The biaxial strain in the (001) plane at which NiSi (Pnma) reaches a target volume per atom

This section searches for the biaxial strain in the (001) plane that brings the volume per atom of NiSi (Pnma) to 11.80 Å³, within 0.01 Å³. All runs use r2SCAN in VASP. The calculations are possible at -1.5, -1, -0.5 and 0 % and at no other setting.

The first run, at 0 %, gives 11.90 Å³. The current value is too high, and stretching a crystal usually gives it more volume. The next setting is therefore -0.5 %. It returns 11.83 Å³. The last step goes in the right direction but not far enough, so we move on to -1 %. This gives 11.76 Å³. Settings -1 % and -0.5 % sit next to each other, and their results enclose 11.80 Å³. Neither one is close enough, so the search ends without a match. The nearest result comes from -0.5 % (11.83 Å³). Interpolating linearly between them gives about -0.71 %.